Among 13 films that contain selenium, the target is an electron affinity of 3.700 eV to within 0.040 eV. Calculations use PBEsol in GPAW 26.7.0 and treat one candidate at a time. The structures had been relaxed with r2SCAN before these calculations.

The table below lists the band gap of every candidate, taken from earlier calculations.

| candidate | crystal structure | film | band gap (eV) |
|---|---|---|---|
| Pb4TeSe2S(001) | C2/m | 21.3 Å | 0.63 |
| Cd3Se2S(100) | Imm2 | 8.6 Å | 1.47 |
| Na2Se(110) | antifluorite | 9.7 Å | 2.05 |
| MgPb2Te2Se(110) | I4mm | 6.3 Å | 0.66 |
| BiAsSe(110) | Pnma | 7.0 Å | 0.36 |
| MgCd5SeS5(10-10) | P31m | 18.6 Å | 1.55 |
| ZnBeCdSe3(11-20) | P3m1 | 4.0 Å | 2.69 |
| Cd4TeSeS2(010) | Cm | 10.7 Å | 1.36 |
| MgCd2Te2Se(010) | Cm | 6.7 Å | 1.84 |
| BeCd4Te3Se2(010) | Cm | 8.6 Å | 1.62 |
| Cd2TeSe(11-20) | P3m1 | 6.7 Å | 1.73 |
| ZnSe(10-10) | wurtzite | 13.8 Å | 1.60 |
| BiSeI(010) | Pnma | 4.2 Å | 2.07 |

For films that contain selenium, earlier results indicate that the electron affinity is mostly smaller where the band gap is larger. The choice of candidates follows this trend.

The search begins with MgPb2Te2Se(110), which gives 4.039 eV.

Too high. Next is Cd4TeSeS2(010), whose band gap is larger at 1.36 eV. Result: 4.311 eV.

Contrary to the rule of thumb, Cd4TeSeS2(010) lies further from the target than the previous candidate. The band gap evidently does not decide the outcome alone, and the search goes on. To bring the value down, BiSeI(010) is chosen for its larger band gap of 2.07 eV. It yields 3.705 eV.

This value matches the target of 3.700 eV within the tolerance, so the search ends with this crystal.